We ask at which biaxial strain in the (001) plane the volume per atom of In2AsP (P-4m2) reaches 27.62 Å³, within 0.02 Å³. We answer this with GFN1-xTB calculations in tblite. Calculations are available only at 0, +0.75, +1.5 and +2.25 %.

We start at 0 %. This gives 27.24 Å³. The current result is too low. It is known that stretching a crystal usually gives it more volume. This points to +0.75 %, which yields 27.38 Å³.

A straight line through the last two runs reaches the target near +2.04 %. The nearest available setting is +2.25 %. It gives 27.62 Å³. It matches 27.62 Å³ within the tolerance. The search ends after three runs.